# Target density for BeNi (CsCl type): scan of biaxial strain in the (001) plane

Calculations with PET-MAD-S 1.6 in UPET 0.3.1 determine the biaxial strain in the (001) plane that brings the density of BeNi (CsCl type) to 6.383 g/cm³ within 0.010 g/cm³. The available settings are limited to -1.6, -0.8, 0, +0.8 and +1.6 %.

At 0 %: 6.510 g/cm³. As stretching a crystal usually lowers its density, a value that is too high points to +1.6 %. That run gives 6.387 g/cm³. The search is complete after two runs, as this result lies within tolerance.